Sr2Ti2Sb2OF2 (I4/mmm): which biaxial strain in the (001) plane gives a volume per atom of 19.04 Å³, to within 0.02 Å³? Calculations with PBEsol in VASP should answer this. Only -1, 0, +1 and +2 % can be run, and nothing else is available.

First run at 0 %: 19.19 Å³.

−1 % next, because the value is too high and stretching a crystal usually gives it more volume. Result: 19.03 Å³. The run at −1 %, with 19.03 Å³, is close enough to 19.04 Å³. Total: two runs.